There are 8 crystals that contain lithium to choose from. We want one whose formation energy is -2.590 eV/atom, to within 0.080 eV/atom. The formation energy is calculated for each candidate in turn, with the unnamed code at the PBEsol level.

For each candidate, the mean nearest-neighbour distance is known from earlier calculations. The table lists these values.

\begin{tabular}{lr}
\hline
candidate & mean nearest-neighbour distance (Å) \\
\hline
Li6Si2SnF18 (P3) & 1.8266 \\
Li2PbF6 (P321) & 2.0099 \\
Na3LiC2O6 (P-6m2) & 1.6743 \\
Li9Sb2As (Immm) & 2.6783 \\
Li9SbAs2 (Immm) & 2.6544 \\
LiScRhSb (F-43m) & 2.7539 \\
NaLi3C2O6 (P-3m1) & 1.6376 \\
LiYbRhSb (F-43m) & 2.8390 \\
\hline
\end{tabular}

In earlier results for crystals that contain lithium, candidates whose mean nearest-neighbour distance is larger mostly have a formation energy that is higher. We rely on this when choosing.

1. The first candidate is LiYbRhSb. Its formation energy comes out as -0.691 eV/atom.
2. Since the value is too high, we look for a smaller mean nearest-neighbour distance. Li6Si2SnF18 has 1.8266 Å. It gives -3.022 eV/atom.
3. A straight line through the last two results puts the target at a mean nearest-neighbour distance of about 2.0142 Å. Of the remaining candidates, Li2PbF6 comes nearest (2.0099 Å). It gives -2.393 eV/atom.

The search has stopped without a match. Going by the results so far and the search rule, the wanted crystal should have a mean nearest-neighbour distance between 1.8266 Å and 2.0099 Å. None of the untried candidates falls in that range. The closest result was Li2PbF6's, at -2.393 eV/atom.